**Screening crystals of space group Pnma that contain germanium for a given lattice parameter a**

I went looking among 10 crystals of space group Pnma that contain germanium for one with a lattice parameter a of 5.85 Å (tolerance 0.05 Å), running SevenNet 0.13.0 with SevenNet-0 on one candidate after another. The table below gives the mean atomic mass of each candidate, known before the search.

| candidate | mean atomic mass (u) |
|---|---|
| NiGe | 65.7 |
| Ni2Ge | 63.3 |
| PdGe | 89.5 |
| RhGe | 87.8 |
| ZnGeO3 | 37.2 |
| MgGeO3 | 29.0 |
| Co2Ge | 63.5 |
| MoGe2 | 80.4 |
| PtGe | 133.9 |
| ZrGe | 81.9 |

From what we already know about crystals of space group Pnma that contain germanium, a larger lattice parameter a usually comes with a higher mean atomic mass. That guided the next pick. First up was Co2Ge, at 5.13 Å. Too low. Next I took PdGe, whose mean atomic mass is higher (89.5 u), and got 5.88 Å. So this one fits, and I did not need to look further.